Goal: among 9 crystals of space group Pmc2_1, find one with a Debye temperature of 404 K (tolerance 20 K). Each candidate is calculated separately in VASP 6.6.1 at the PBEsol level. Each candidate already has a calculated mean nearest-neighbour distance. These are:

| candidate | mean nearest-neighbour distance (Å) |
|---|---|
| ZrIr2MoSi2 | 2.47 |
| AlBPN | 1.77 |
| AlBAsN | 1.80 |
| NiRuSi2 | 2.33 |
| CoPtSi2 | 2.29 |
| ZnBeS2 | 2.15 |
| B2PN | 1.69 |
| AlGaPN | 2.04 |
| Zn2TeSe | 2.49 |

Earlier results for crystals of space group Pmc2_1 show that those with a larger mean nearest-neighbour distance mostly have a lower Debye temperature. This guides the choice.

The first calculation, for NiRuSi2, gives 575 K. To bring the value down, Zn2TeSe is chosen (mean nearest-neighbour distance 2.49 Å, larger). Result: 242 K. By a straight-line estimate the target lies at a mean nearest-neighbour distance of about 2.41 Å. Next is ZrIr2MoSi2 (2.47 Å), the closest left: 426 K. Closest so far: ZrIr2MoSi2, at 426 K. The search rule and the results point to a mean nearest-neighbour distance from 2.47 Å to 2.49 Å for the wanted crystal, and no untried candidate has one in that range. Search closed after three runs with no crystal found.